To find which of 10 films with (10-10) faces reaches an electron affinity of 1.14 eV within 0.10 eV, the candidates are calculated one by one with HSE06@PBE in GPAW 26.7.0. Before these calculations, all structures were relaxed with PBEsol. Values of the band gap, known from earlier calculations, are collected below for all candidates.

| candidate | crystal structure | film | band gap (eV) |
|---|---|---|---|
| MgZn5O6(10-10) | P31m | 14.6 Å | 3.15 |
| GeC(10-10) | wurtzite | 5.6 Å, H-capped | 3.95 |
| AlP(10-10) | wurtzite | 10.0 Å | 2.59 |
| GaP(10-10) | wurtzite | 13.3 Å | 2.01 |
| Ga5InN6(10-10) | P31m | 9.7 Å | 2.64 |
| BeO(10-10) | wurtzite | 11.7 Å | 7.33 |
| HgTe(10-10) | P3_121 | 14.3 Å | 0.82 |
| Li2HCl(10-10) | R-3m | 3.8 Å | 4.34 |
| Ga3As2N(10-10) | – | 10 Å, N at the surface | 0.48 |
| LuF3(10-10) | P-3m1 | 13.2 Å | 9.91 |

As earlier results for films with (10-10) faces show, those with a larger band gap tend to have a smaller electron affinity, which serves as a guide in choosing candidates.

A first calculation for Li2HCl(10-10) yields 1.99 eV. Next comes BeO(10-10), chosen for its larger band gap of 7.33 eV because the last result was too high, and it yields 1.08 eV. Since the result is close enough to the target of 1.14 eV, this is the crystal sought, found after two runs.